For a set of 12 films that contain magnesium, the task is to find one with a surface energy of 2.2 J/m², within 0.1 J/m². Candidates are calculated one by one with r2SCAN in the unnamed plane-wave code.

Earlier calculations provide the mean nearest-neighbour distance of each candidate, as listed below.

```json
[
  {"candidate": "MgZn2Hg2Te5(100)", "crystal structure": "I-4m2", "film": "8.9 Å", "mean nearest-neighbour distance (Å)": 2.6794},
  {"candidate": "MgCdTe2(11-20)", "crystal structure": "P3m1", "film": "4.6 Å", "mean nearest-neighbour distance (Å)": 2.7409},
  {"candidate": "MgZn4O5(100)", "crystal structure": "C2/m", "film": "17.4 Å", "mean nearest-neighbour distance (Å)": 2.0314},
  {"candidate": "Mg2ZnCdO4(010)", "crystal structure": "Amm2", "film": "4.0 Å", "mean nearest-neighbour distance (Å)": 1.9181},
  {"candidate": "Mg2Cd3Te3Se2(010)", "crystal structure": "Cm", "film": "6.7 Å", "mean nearest-neighbour distance (Å)": 2.6360},
  {"candidate": "Mg2Zn4Te3S3(010)", "crystal structure": "Cm", "film": "6.2 Å", "mean nearest-neighbour distance (Å)": 2.3734},
  {"candidate": "Mg2Sc6O(111)", "crystal structure": "Fm-3m", "film": "20.8 Å", "mean nearest-neighbour distance (Å)": 2.4390},
  {"candidate": "Mg2SnO4(100)", "crystal structure": "Pbam", "film": "7.8 Å", "mean nearest-neighbour distance (Å)": 1.9814},
  {"candidate": "Mg2Si(311)", "crystal structure": "antifluorite", "film": "22.9 Å", "mean nearest-neighbour distance (Å)": 2.6652},
  {"candidate": "Mg2Zn2CdTe5(010)", "crystal structure": "Imm2", "film": "6.7 Å", "mean nearest-neighbour distance (Å)": 2.6887},
  {"candidate": "Mg2Ge(110)", "crystal structure": "antifluorite", "film": "13.5 Å", "mean nearest-neighbour distance (Å)": 2.7228},
  {"candidate": "Mg2SnS3(10-10)", "crystal structure": "P-3m1", "film": "6.6 Å", "mean nearest-neighbour distance (Å)": 2.4312}
]
```

Among films that contain magnesium, a larger mean nearest-neighbour distance has mostly come with a lower surface energy in earlier results. The search used this to decide which candidate to try.

The first calculation, for Mg2Cd3Te3Se2(010), gives 0.4 J/m². This is too low, so a crystal with a smaller mean nearest-neighbour distance is next: MgZn4O5(100), whose mean nearest-neighbour distance is 2.0314 Å. It gives 2.2 J/m². This is within the tolerance, and the search ended after two runs with this crystal.